This section locates the pressure at which the calculated lattice parameter b of VW2Si6 (Immm) equals 7.71 Å, within 0.01 Å. All runs use r2SCAN in VASP 6.6.1. Calculations are available only at 0, 4, 8, 12 and 16 GPa.

Starting from 0 GPa, the calculation gives 7.79 Å.

The value obtained so far is too high. It is known that pressure usually shortens the lattice parameters, so the search moves to 4 GPa and obtains 7.75 Å.

From a straight line through the last two runs, the target lies near 8.0 GPa. Running at the nearest setting, 8 GPa, yields 7.71 Å.

The search is complete after three runs, since this value matches the target within the tolerance.